**Minimum direct gap of sheets that contain indium: screening for a target value**

Target: minimum direct gap of 2.022 eV, within 0.040 eV, among 12 sheets that contain indium. Method r2SCAN+D3(BJ), program VASP, one candidate per run.

Values of mean nearest-neighbour distance for the candidates are known from earlier calculations and are given in the following table.

| candidate | form | mean nearest-neighbour distance (Å) |
|---|---|---|
| InSiTe3 | single layer | 2.57 |
| GaInTeSe | 3 layers | 2.63 |
| In6Se5S | single layer | 2.61 |
| In4Se3S | single layer | 2.60 |
| Ga5InSe6 | 2 layers | 2.46 |
| GaInSe2 | parallel, Se over Se | 2.55 |
| InBi2SbTe6 | single layer | 3.00 |
| GaInO2 | single layer | 2.02 |
| Ga3InSe4 | single layer | 2.48 |
| In2S3 | 2 layers | 2.57 |
| InSbTe2Se | 2 layers | 2.92 |
| Ga4In2Se3S3 | 2 layers | 2.41 |

Earlier results for sheets that contain indium show that those with a larger mean nearest-neighbour distance mostly have a smaller minimum direct gap. This trend, which holds for sheets that contain indium, was used to guide the choice.

InSiTe3 is calculated first: 1.174 eV. Since the result is too low, GaInO2 follows, its mean nearest-neighbour distance being smaller at 2.02 Å. It gives 2.000 eV. With this result the search ends, since this crystal is the one being looked for.